Problem: among 16 crystals of space group Pc that contain nitrogen, find one with a formation energy within 0.0700 eV/atom of −0.2923 eV/atom. Method: PBEsol, in VASP 6.6.1, calculating one candidate after another.

We start from known values. The volume per atom of each candidate has been calculated before, and the table shows the results.

| candidate | volume per atom (Å³) |
|---|---|
| TaNbN2 | 10.7 |
| ZnCd2WN4 | 14.1 |
| HfWN2O2 | 10.7 |
| ZrWN2O2 | 10.9 |
| MgZnSi2N4 | 10.5 |
| ZrHf2BCN | 12.5 |
| Ti3MoN2 | 12.1 |
| GaInAsN | 18.8 |
| ScGaInN3 | 13.6 |
| Zn2SiGeN4 | 10.8 |
| Mg2SiGeN4 | 11.2 |
| Zr2TaNbC2N2 | 11.5 |
| Li2GeSnN2O2 | 12.0 |
| Nb4SbAsN2 | 15.2 |
| Zn2GeSnN4 | 12.4 |
| AlGaIn4N6 | 13.9 |

Among crystals of space group Pc that contain nitrogen, a larger volume per atom mostly goes with a higher formation energy, according to earlier results. This helps us choose the next candidate.

A calculation for ScGaInN3 comes first and yields −0.7318 eV/atom. We are below the target, so we move to ZnCd2WN4, with a larger volume per atom of 14.1 Å³. Its result is −0.1362 eV/atom. Drawing a straight line through the last two points, we expect the target near a volume per atom of 14.0 Å³. The closest remaining candidate is AlGaIn4N6, at 13.9 Å³, which yields −0.2846 eV/atom. This is the crystal we were looking for, so the search ends after three runs.